In search of the right strain along [100] under uniaxial stress: the uniaxial stress of Ta2O5 (Cmmm)

For Ta2O5 (Cmmm), I searched for the strain along [100] under uniaxial stress that sets its uniaxial stress to 7.200 GPa, within 0.700 GPa, using PET-OMAD-S in UPET. I could only run the calculations at -3, -1.5, +1.5 and +3 %, so the answer has to come from those settings.

The first calculation, at −1.5 %, comes out at −3.573 GPa. So far the value was too low. It is well established that more stretching needs more tensile stress, so the next setting to try was +1.5 %, and it gave 3.508 GPa. By a straight line through the last two points, the target should lie around +3.1 %. At +3 %, the nearest setting, the result is 7.174 GPa. This falls within the tolerance, and I stopped there.